Among 16 crystals that contain antimony, the task is to identify a crystal whose minimum direct gap equals 2.22 eV within 0.10 eV. Each candidate in turn is calculated with r2SCAN in GPAW. The formation energy of each candidate, known from earlier calculations, is listed in the table below.

| candidate | structure | formation energy (eV/atom) |
|---|---|---|
| Al6SbAs2P3 | Cm | −0.6001 |
| Al4Bi2SbAs | P-42m | −0.1969 |
| Cs2NaSbCl6 | Fm-3m | −1.8044 |
| Al5InSb5As | Cm | −0.3111 |
| Al6SbAs3P2 | Cm | −0.5829 |
| GaIn2SbAs2 | Imm2 | −0.3494 |
| Ga2SbP | P-4m2 | −0.3028 |
| Li3Sb | Fm-3m | −0.7250 |
| Cs2AgSbBr6 | Fm-3m | −1.3651 |
| TiCoSb | half-Heusler | −0.6818 |
| K2AgSbS4 | Fddd | −0.7607 |
| CuAgSb2Se4 | Pmn2_1 | −0.2278 |
| BiSbSeO2 | Cmmm | −0.9636 |
| Li2TlSb | Heusler | −0.4706 |
| Ga4SbAs3 | Pmm2 | −0.3823 |
| CuAgSb2S4 | Pmn2_1 | −0.2938 |

The choice was guided by a trend seen in earlier results for crystals that contain antimony, namely that a higher formation energy mostly comes with a smaller minimum direct gap.

The search begins with Ga4SbAs3, for which the calculation gives 0.51 eV.

Since the result lies below the target, the next candidate should have a lower formation energy. This is Cs2AgSbBr6, with −1.3651 eV/atom, and its calculation gives 2.21 eV.

This crystal is therefore the one that was sought, found after two runs.